### Determination of the pressure that sets the lattice parameter a of KLiTe (P4/nmm)

To find the pressure giving KLiTe (P4/nmm) a lattice parameter a of 4.77 Å (tolerance 0.01 Å), a series of PBEsol calculations was run in Quantum ESPRESSO. Calculations are available only at the following settings: 0, 1, 2 and 4 GPa.

The search starts at 1 GPa, with a result of 4.71 Å.

The last value is too low. Because pressure usually shortens the lattice parameters, the search moves to 0 GPa. The result there is 4.77 Å.

The result is within the tolerance, so no further runs are needed. Total: two runs.